Selecting a crystal from crystals of space group Cm that contain arsenic by its density

Which of 10 crystals of space group Cm that contain arsenic has a density of 5.335 g/cm³, within 0.060 g/cm³? The density is calculated for one candidate at a time with PBE in VASP. The following table gives the mean atomic mass of every candidate, which is known in advance.

```
candidate    mean atomic mass (u)
Al3GaSbAs2P                    57
GaInSbAs                       95
AlInAsP                        62
GaIn4As4P                      86
Al3Ga2As3P2                    51
Al2GaBAs4                      54
Ga8Sb3As5                      81
Al12SbAs8P3                    47
Ga5InAs6                       76
GaIn3As4                       89
```

Among crystals of space group Cm that contain arsenic, a higher mean atomic mass has mostly gone with a higher density in earlier results. This trend guides the choice of candidates. The search begins with Ga5InAs6, which gives 5.117 g/cm³. The result is below the target. The search therefore moves to a crystal with a higher mean atomic mass, Ga8Sb3As5 (81 u), which gives 5.168 g/cm³. The last result falls short of the target, so GaIn3As4 is calculated next, with a higher mean atomic mass of 89 u. It gives 5.272 g/cm³. By a straight line through the two latest results, the target lies near a mean atomic mass of 94 u. So next is GaInSbAs, at 95 u: 5.306 g/cm³. That meets the target of 5.335 g/cm³ within the tolerance, and the search stops after four runs.